We look for a crystal among 12 crystals of space group I-4m2 whose minimum direct gap is 4.564 eV, to within 0.100 eV. Candidates are calculated one by one with HSE06@PBE in GPAW. The atomic positions and cell shapes were taken from a prior relaxation with PBEsol. The mean atomic mass of each candidate is already known and is listed below.

| candidate | mean atomic mass (u) |
|---|---|
| Al3SbP2 | 44.11 |
| Al2BN3 | 17.80 |
| Al2GaSb3 | 81.49 |
| AlIn2AsP2 | 65.58 |
| MgHg2Te3 | 134.71 |
| Al2BSb3 | 71.68 |
| Al2GaAs3 | 58.08 |
| Al2Ga5InN8 | 39.34 |
| SrLiGaP2 | 45.25 |
| Al2GaP3 | 36.10 |
| Al2GaN3 | 27.62 |
| Al3Sb2P | 59.24 |

The choice is guided by what earlier results show for crystals of space group I-4m2: where the mean atomic mass is higher, the minimum direct gap is mostly smaller. First we calculate Al3Sb2P, which gives 1.466 eV. The value lies below the target. The next candidate, Al2BN3, has a lower mean atomic mass of 17.80 u and yields 4.636 eV. Al2BN3 meets the target with 4.636 eV. The search took two runs.